## Finding the biaxial strain in the (010) plane that gives NbW2MoS8 (Pmm2) the wanted density

Using tblite 0.8.0 with GFN1-xTB, I looked for the biaxial strain in the (010) plane at which the density of NbW2MoS8 (Pmm2) came to 6.58 g/cm³, allowing a deviation of 0.02 g/cm³. The set of settings open to calculation was -1, 0, +1 and +2 %, and nothing else.

The first run, at 0 %, gave 6.62 g/cm³. With the result too high, I used the fact that stretching a crystal usually lowers its density to pick the side of the next step. +1 % gave 6.51 g/cm³. The target of 6.58 g/cm³ could not be reached with the available settings. It sat between the results for the adjacent settings 0 % and +1 %, neither of which was within the tolerance. 0 % was the closer one, at 6.62 g/cm³, and linear interpolation suggested about +0.4 %.